Adjusting biaxial strain in the (100) plane to obtain a given volume per atom for InNi6As (P4/mmm)

The question taken up next concerns InNi6As (P4/mmm): which biaxial strain in the (100) plane gives it a volume per atom of 12.51 Å³, to within 0.02 Å³? It is settled by calculations with MACE-MPA-0 in MACE. Calculations are available at -1.2, 0, +1.2 and +2.4 % and at no other settings.

The first run, at 0 %, gives 12.30 Å³.

So far the result is too low. It is known that stretching a crystal usually gives it more volume, and this points the search toward +2.4 %. The value there is 12.50 Å³.

That is close enough to the target of 12.51 Å³, so no further run is needed.